For ZnSe (zinc blende), the share of Zn replaced by Be giving a refractive index of 2.54 within 0.01 is located by calculations with PBEsol in the unnamed plane-wave code. Calculations are available only at the following settings: 25, 50, 75 and 100 %.

Starting at 100 %, the calculation returns 2.47. The first run used the extreme setting at one end of the available range, and its value was already too low. Only settings on one side of it could therefore raise the value, and the next run used 50 %, which gave 2.59.

The linear estimate from the last two runs is about 71 %. The run is made at 75 %, the nearest available setting, and gives 2.53. The result agrees with the target of 2.54 within the tolerance, so no further runs were made.